So we have 12 crystals that contain tin to pick from. Target effective electron mass: 0.20 mₑ, tolerance 0.02 mₑ. Calculations are AM05 in SIESTA 5.4.2, one crystal at a time. First, the minimum direct gap of each candidate. These come from earlier calculations.

```
candidate,minimum direct gap (eV)
NbSn2BiO6 (Amm2),2.21
ZnSnO3 (I4/mcm),0.56
Ba3Sn2O7 (I4/mmm),1.83
Cs2GeSnCl6 (Pm),3.32
HfSnO4 (Cmmm),1.93
Mg2SiSnO6 (Cm),2.13
Cd2GeSnO6 (R3),0.56
SiGeSn2O8 (Cmm2),0.88
CaSn2PbO6 (P4/mmm),0.97
SnSiO4 (Pnc2),2.13
Sr2ZrSnS2O4 (I4/m),2.53
SnSiO4 (Cmmm),1.60
```

Earlier results for crystals that contain tin show a pattern. Those with a larger minimum direct gap mostly have a larger effective electron mass. We use that to pick the next candidate.

Start with Cd2GeSnO6. It comes out at 0.14 mₑ. The value is too low, so we move to a larger minimum direct gap. We take SiGeSn2O8 (0.88 eV) and get 0.20 mₑ. This crystal fits. The search ends here.